## The formation energy of crystals that contain silver and a search for a chosen value

My aim was to find a crystal among 16 crystals that contain silver with a formation energy of -0.8132 eV/atom, allowing a deviation of 0.0500 eV/atom. Each candidate was calculated separately with r2SCAN in the unnamed code.

For each candidate, the mean nearest-neighbour distance is known from earlier calculations, as shown in the following table.

| candidate | mean nearest-neighbour distance (Å) |
|---|---|
| AlAgS2 (P6_3/mmc) | 2.37 |
| Al2Ag2Se3S (C2) | 2.38 |
| Ag8Sn (I4/mmm) | 2.89 |
| NiAg (P4/mmm) | 2.68 |
| Ni4AgSn2Sb (I4/mmm) | 2.56 |
| MgAg2GeTe4 (I-42m) | 2.69 |
| CoCu2Ag3Sn6 (P-3m1) | 2.66 |
| AlGaAg2S4 (I-4) | 2.34 |
| Mg2AlAgSe4 (I-42m) | 2.47 |
| BaLaAgTeO6 (F-43m) | 2.16 |
| InAg7 (Fm-3m) | 2.93 |
| ZnCuAgGeS4 (I-4) | 2.30 |
| TiZnCuAgS4 (I-4) | 2.33 |
| Ga2Cu3Ag (P3m1) | 2.59 |
| InAgAu2Sb (P3m1) | 2.81 |
| Th2Ag (I4/mcm) | 3.12 |

I chose the next candidate based on earlier results for crystals that contain silver, where a larger mean nearest-neighbour distance usually comes with a higher formation energy.

For Ag8Sn, the first candidate, I got a formation energy of 0.0150 eV/atom.

The value was too high. I therefore picked Ni4AgSn2Sb, with a smaller mean nearest-neighbour distance of 2.56 Å, and got 0.2528 eV/atom.

The result for Ni4AgSn2Sb moved away from the target, against the rule of thumb, so the mean nearest-neighbour distance is clearly not all that matters. I continued the search anyway. To bring the result down, I went to BaLaAgTeO6, which has a smaller mean nearest-neighbour distance (2.16 Å). Its result was -2.0089 eV/atom.

A straight line through the last two results puts the target at a mean nearest-neighbour distance of about 2.37 Å. Of the candidates left, AlAgS2 (2.37 Å) comes nearest, and it gave -0.8764 eV/atom.

From a linear estimate based on the last two results, the target should lie near a mean nearest-neighbour distance of 2.38 Å. The closest remaining candidate was Al2Ag2Se3S, at 2.38 Å, which gave -0.7874 eV/atom.

I took this crystal as the answer, having made five runs.